Which of 9 crystals that contain germanium has a maximum zone-centre phonon frequency without LO shift of 709.18 cm⁻¹, to within 20.00 cm⁻¹? The maximum zone-centre phonon frequency without LO shift is obtained candidate by candidate from PET-MAD-S 1.6 calculations in UPET. The bulk modulus of every candidate is known from earlier calculations and is given in the following table.

| candidate | structure | bulk modulus (GPa) |
|---|---|---|
| GeSn2Pb | P3m1 | 42.4 |
| Ac4LiHgGe2 | R-3m | 43.9 |
| Hg2GeSnBi3P | P1 | 33.3 |
| Ge3SnPb4 | R3m | 42.4 |
| Si5Ge2C5 | Pmm2 | 165.3 |
| SiGe | P6_3mc | 77.9 |
| Hf2SiGeO8 | C2/m | 247.7 |
| Si4Ge2SnC3 | P3m1 | 118.7 |
| Si4GePb | P3m1 | 65.8 |

Among crystals that contain germanium, a higher bulk modulus has in earlier results mostly gone together with a higher maximum zone-centre phonon frequency without LO shift, and the selection follows this relation.

The search begins with SiGe, whose maximum zone-centre phonon frequency without LO shift comes out as 412.29 cm⁻¹. As the result falls short of the target, the next candidate has a higher bulk modulus. This is Si5Ge2C5, at 165.3 GPa, which gives 879.41 cm⁻¹. Following a straight line through the two most recent results leads to a bulk modulus near 133.4 GPa. The next candidate is therefore Si4Ge2SnC3, at 118.7 GPa, giving 829.11 cm⁻¹. The search ended without a match. The results so far and the rule that guided the search place the wanted crystal at a bulk modulus between 77.9 GPa and 118.7 GPa, but none of the untried candidates lies in that range. The closest result was that of Si4Ge2SnC3, at 829.11 cm⁻¹.